For 10 sheets that contain selenium, the question is which one has an electron affinity of 4.82 eV, give or take 0.05 eV. The electron affinity of each candidate is calculated in turn with rVV10 in VASP 6.6.1. For each candidate, the band gap is already known from earlier calculations:

```
candidate           form  band gap (eV)
Al2Se5      single layer            1.4
ZrSeS           2 layers            0.7
Zr2SeS3     single layer            0.8
GeSnSb4Se8  single layer            0.4
PtSe2           2 layers            0.3
GeSe        single layer            1.2
Bi4Se3S3    single layer            1.0
Hf4SeS7     single layer            1.1
PtSnSe4     single layer            0.8
MgPSe3      single layer            1.9
```

For sheets that contain selenium, earlier results suggest that the electron affinity is mostly smaller where the band gap is larger. Candidates are chosen with this in mind.

The first candidate is GeSe, and its electron affinity comes out as 3.56 eV. Too low. The search turns to PtSe2, whose band gap of 0.3 eV is smaller, and finds 4.84 eV. That is within the tolerance: the crystal sought is PtSe2, with 4.84 eV, found after two runs.